This record follows a search through 15 crystals of three elements for an effective hole mass of 1.437 mₑ, within 0.090 mₑ. Each candidate is calculated in turn with LDA, using Quantum ESPRESSO.

The band gap of each candidate is known from earlier calculations and is listed below.

| candidate | structure | band gap (eV) |
|---|---|---|
| CsLiO | P6_3/mmc | 1.7 |
| AlGa2As3 | I-4m2 | 0.9 |
| Zn5TeS4 | I-4m2 | 1.0 |
| Mg2ZnO3 | P-3m1 | 3.4 |
| Y3Al5N8 | Cmm2 | 1.1 |
| AlB2As3 | I-4m2 | 0.4 |
| Hf5SiN8 | I-4 | 1.8 |
| AsNO | I2_12_12_1 | 2.1 |
| WSnO5 | Pmn2_1 | 0.6 |
| Li5Br2Cl3 | R-3m | 5.2 |
| Si5GeN8 | Pm | 4.1 |
| Si2N2O | Cmc2_1 | 5.0 |
| Ca2PCl | R-3m | 1.1 |
| Al3InAs4 | R3m | 0.9 |
| LaScO3 | P3m1 | 3.6 |

Among crystals of three elements, a larger band gap has mostly gone with a larger effective hole mass in earlier results. We use this to pick the next candidate.

The first candidate is LaScO3, whose effective hole mass comes out at 2.054 mₑ.

Since the result exceeds the target, the next choice is AsNO, whose band gap of 2.1 eV is smaller. It yields 1.925 mₑ.

The result lies above the target, so the search moves to a smaller band gap. Ca2PCl, at 1.1 eV, gives 0.651 mₑ.

A linear estimate from the last two results points to a band gap of about 1.7 eV. The closest candidate left is CsLiO, at 1.7 eV. It gives 0.761 mₑ.

Too low. Moving to a larger band gap, the search takes Hf5SiN8, at 1.8 eV, which returns 1.464 mₑ.

So this is the crystal that was looked for, and no further candidates need to be checked.